The runs below search 9 crystals of space group P6/mmm for one whose elastic constant C33 is 374 GPa, allowing 10 GPa either way. Each run covers one candidate and uses PBEsol in VASP.

Earlier calculations give the formation energy for every candidate, as shown in the following table.

| candidate | formation energy (eV/atom) |
|---|---|
| ScB2 | -0.89 |
| AlB2 | -0.07 |
| Hf3TiB8 | -1.09 |
| LaGa2 | -0.72 |
| ScP2 | -0.58 |
| YZr3B8 | -0.96 |
| CaCu5 | -0.10 |
| AuC6 | 0.41 |
| NiSn | -0.28 |

Among crystals of space group P6/mmm, earlier results suggest that the elastic constant C33 mostly falls as the formation energy rises. The search uses this to choose the next candidate.

The search begins with ScP2, which gives 163 GPa.

The last result is too low, so a crystal with a lower formation energy is next: Hf3TiB8, whose formation energy is -1.09 eV/atom. It gives 471 GPa.

By a linear estimate from the last two results, the target corresponds to a formation energy near -0.93 eV/atom. The closest remaining candidate is YZr3B8 (-0.96 eV/atom), which yields 419 GPa.

Drawing a straight line through the last two points gives a formation energy of roughly -0.85 eV/atom for the target, and the nearest remaining candidate, ScB2 (-0.89 eV/atom), yields 381 GPa.

The search stops here, since this crystal is the one that was looked for.